Among 17 crystals that contain aluminium, the one with a formation energy of -0.572 eV/atom is to be found, to within 0.100 eV/atom. The candidates are calculated one at a time in VASP with PBEsol. The table below gives the mean nearest-neighbour distance for each candidate, as obtained in earlier calculations.

```
candidate    structure  mean nearest-neighbour distance (Å)
La2AlBiO6         I4/m                               2.0486
Al3In2As3N2        R3m                               2.2426
Al2Sb2AsP3        P3m1                               2.4798
AlCu2Sn          P-6m2                               2.4839
TiNbAl2Ru4        Pmm2                               2.5633
AlGa2P3             Cc                               2.3573
HfAl2           P6/mmm                               2.6930
YAl3C3        P6_3/mmc                               2.0959
AlAgSeS            P-4                               2.3749
Al2CuAuS4          I-4                               2.2927
MnAlPd2         I4/mmm                               2.6393
Al2Ni7Ge2        P-6m2                               2.3485
Al3InSbAsP2         Pm                               2.4358
SrMg2Al         P4/mmm                               3.1362
Al3Ga2InN6        P3m1                               1.9249
LaAl2             Cmmm                               2.9411
LaTiAl2O6        P-3m1                               1.9241
```

In earlier results for crystals that contain aluminium, crystals with a larger mean nearest-neighbour distance mostly showed a higher formation energy. Candidates are therefore picked with this trend in mind.

1. The search is started with La2AlBiO6. Its formation energy comes out as -2.726 eV/atom.
2. The value is too low. The next candidate is therefore LaAl2, whose mean nearest-neighbour distance of 2.9411 Å is larger, and -0.324 eV/atom is found for it.
3. The value is too high. The next candidate is therefore HfAl2, whose mean nearest-neighbour distance of 2.6930 Å is smaller, and -0.342 eV/atom is found for it.
4. The result lies above the target. For this reason MnAlPd2 is taken next, as its mean nearest-neighbour distance is smaller (2.6393 Å). A value of -0.546 eV/atom is obtained.

The target, -0.572 eV/atom, is met within the tolerance, so the search ends with this crystal after four runs.